Our aim was to identify, among 11 crystals of space group I4/mmm, a crystal with a density of 12.83 g/cm³ to within 0.40 g/cm³. Each candidate's density was calculated in turn with AM05 in VASP 6.6.1.

For each candidate we already had the mean atomic mass, as shown in the following table.

| candidate | mean atomic mass (u) |
|---|---|
| Sr3Ti2O7 | 39 |
| Cr2Ga | 58 |
| BaC2 | 54 |
| CeNi2Ge2 | 81 |
| CaC2 | 21 |
| Cr2Al | 44 |
| Ca2SiO4 | 25 |
| SrC2 | 37 |
| W4N3 | 111 |
| Ti3Cu4 | 57 |
| Pb3Te2S | 151 |

Earlier results for crystals of space group I4/mmm show that those with a higher mean atomic mass mostly also have a higher density, and this was used to guide the choice of candidates.

The search opened with Sr3Ti2O7, which gave 5.06 g/cm³. This is too low, so we turned next to a crystal with a higher mean atomic mass, namely W4N3, whose mean atomic mass is 111 u. It gave 16.95 g/cm³. Following a straight line through the previous two results, we looked for a mean atomic mass near 86 u. The best match left was CeNi2Ge2, with 81 u, and it gave 8.37 g/cm³. After three runs, the search closes without finding the crystal it was looking for. The rule behind the search, applied to the results so far, calls for a mean atomic mass between 81 u and 111 u, but no candidate that remains untried lies within those bounds. Of the crystals computed, W4N3 came closest, with 16.95 g/cm³.